Calculations with PET-MAD-S 1.6+D3(BJ) in UPET 0.3.1 were used to find the strain along [0001] under uniaxial stress giving In2AsP (R3m) a mean nearest-neighbour distance of 2.572 Å, within 0.001 Å. Runs were possible only at the following settings: -1, -0.5, 0, +0.5 and +1 %.

At 0 %, the first run gave 2.566 Å. With the value so far too low, the search moved to the side indicated by the physics, because stretching a crystal usually moves its atoms apart. The run at +0.5 % gave 2.569 Å. The last two runs, joined by a straight line, met the target near +1.00 %. The next run used +1 %, as near as was available, and gave 2.572 Å. The result fell within the tolerance, and no further runs were needed.